The question is which strain along [001] under uniaxial stress gives CoNi2PtSi4 (Pm) a density of 7.882 g/cm³, to within 0.004 g/cm³, and it is answered by SevenNet-l3i5 calculations in SevenNet 0.13.0. Calculations are available only at -2, -1, 0, +1 and +2 %, so the answer has to be chosen from among these settings.

The first run, at +2 %, gives 7.795 g/cm³. As the value we have is too low, we use the fact that stretching a crystal usually lowers its density to decide where to go next. This points to 0 %, for which the calculation gives 7.837 g/cm³. On a straight line through the last two points, the target lies at about -2.1 %. The closest setting we can use is -2 %, and there the result is 7.879 g/cm³. The result agrees with 7.882 g/cm³ to within the tolerance, and no further runs are needed.

In order of execution, the runs just described are summarised below.

| strain (%) | density (g/cm³) |
|---|---|
| 2 | 7.795 |
| 0 | 7.837 |
| -2 | 7.879 |